The question here is at which strain along [010] under uniaxial stress the density of TiSi2O6 (C2) reaches 2.515 g/cm³, within 0.004 g/cm³, and calculations with r2SCAN in VASP are used to answer it. The search is confined to the settings 0, +1.2, +2.4 and +3.6 %, since these are the only ones at which a run can be made.

A first calculation at +3.6 % yields 2.490 g/cm³. It is known that stretching a crystal usually lowers its density. With the current value too low, this fixes the side on which the search must continue, and the run with +1.2 % returned 2.546 g/cm³. The last two runs, joined by a straight line, suggest that the target is reached at about +2.5 %. We therefore take +2.4 %, the nearest setting, and obtain 2.514 g/cm³. This lies within the tolerance, and the search ends here.